### Pressure required for a target density of SnPb3S4 (Cmmm)

At which pressure does the density of SnPb3S4 (Cmmm) reach 7.650 g/cm³, within 0.030 g/cm³? Calculations with PBEsol in VASP answer this. Settings other than 0, 1.5, 3, 4.5 and 6 GPa are not available.

At 0 GPa, the first result is 7.160 g/cm³. The value so far is too low. Since pressure raises the density, the next setting is 1.5 GPa, which gives 7.332 g/cm³.

By a straight line through the last two results, the target lies at about 4.3 GPa. Run at the nearest setting, 4.5 GPa: 7.655 g/cm³. The result is within the tolerance, so the search stops here, after three runs.